At what biaxial strain in the (001) plane does the in-plane stress of TiMoC (I-4m2) reach -3.60 GPa, within 0.50 GPa? Calculations with PBE in VASP answer this. The choice of setting is limited to -1, -0.5, +0.5 and +1 %.

Start at +1 %. This gives 3.99 GPa.

The result is too high, and more stretching needs more tensile stress. So +0.5 % is the next setting. It yields 2.06 GPa.

The linear estimate from the last two runs is about -0.97 %. We take -1 %, the nearest available, and obtain -4.59 GPa.

The results at -1 % and +0.5 % bracket the target. Next is -0.5 %, which lies between them. It gives -2.22 GPa.

-1 % and -0.5 % are neighbours, and the target of -3.60 GPa falls between their results. Neither is close enough. The better of the two is -1 %, at -4.59 GPa. Between them, a straight line crosses -3.60 GPa at about -0.79 %.

The runs, in the order they were carried out, are collected here.

| strain (%) | in-plane stress (GPa) |
|---|---|
| 1 | 3.99 |
| 0.5 | 2.06 |
| -1 | -4.59 |
| -0.5 | -2.22 |